I look for the strain along [11-20] under uniaxial stress at which the density of Ru (hcp) comes to 11.98 g/cm³, within 0.01 g/cm³, using GFN1-xTB in tblite 0.8.0. My calculations cover -1.5, -0.75, 0, +0.75 and +1.5 % and nothing else.

My first run is at 0 % and yields 11.93 g/cm³. The value so far is too low. Since stretching a crystal usually lowers its density, I moved to -1.5 %, which gave 12.04 g/cm³. A linear estimate from the last two runs puts the target near -0.68 %, so I run at -0.75 %, the closest available setting. It gives 11.98 g/cm³. This result is within the tolerance, which ends the search after three runs.

I collect the runs from this section in the following table, in chronological order.

| strain (%) | density (g/cm³) |
|---|---|
| 0 | 11.93 |
| -1.5 | 12.04 |
| -0.75 | 11.98 |